The search ran over 13 crystals that contain silver, looking for a mean nearest-neighbour distance of 1.615 Å within 0.040 Å. Candidates were calculated one after another with r2SCAN in the unnamed code.

What we knew going in was the mean atomic mass of each candidate, shown below.

| candidate | mean atomic mass (u) |
|---|---|
| MnAgO2 (P6_3/mmc) | 48.70 |
| In4NiAg (I422) | 104.31 |
| CuAg3Ge4P4S4 (R3m) | 58.11 |
| CoAgO2 (P6_3/mmc) | 49.70 |
| GaAgHg2Te4 (I-42m) | 136.15 |
| Ag2CO3 (P2_1/m) | 45.96 |
| ZrAg5 (P4/mmm) | 105.10 |
| AlCu2Ag (P4mm) | 65.49 |
| AgNbO3 (Fd-3m) | 49.75 |
| Y3Mg3Ag2Au (Amm2) | 83.59 |
| Cu3Ag3Sn2 (P4mm) | 93.96 |
| Cd2Ag3BiO6 (C2/m) | 71.12 |
| Ag2GeO3 (Pmmn) | 56.06 |

Earlier results for crystals that contain silver showed that those with a higher mean atomic mass mostly had a larger mean nearest-neighbour distance. We used that to guide the choice. Our first calculation was for Cu3Ag3Sn2 and gave a mean nearest-neighbour distance of 2.742 Å. The value was too high. Next came Ag2CO3, a crystal with a lower mean atomic mass (45.96 u), and it gave 1.597 Å. That matched 1.615 Å, which made this the crystal we had been after.